Using PBEsol in the unnamed code, the band gap of GaCl2 (Pnna) is calculated at several values of the biaxial strain in the (001) plane until it comes to 3.31 eV, within 0.02 eV. The calculations are limited to -1.5, 0, +1.5 and +3 %, and no other settings are possible.

A first calculation at 0 % gives 3.40 eV. That is higher than wanted, but from one run the direction is unclear. A run at +1.5 % gives 3.50 eV.

A straight line through the last two runs reaches the target at about -1.3 %. The nearest available setting is -1.5 %, which gives 3.30 eV. That is close enough to the target 3.31 eV, and the search ends after three runs.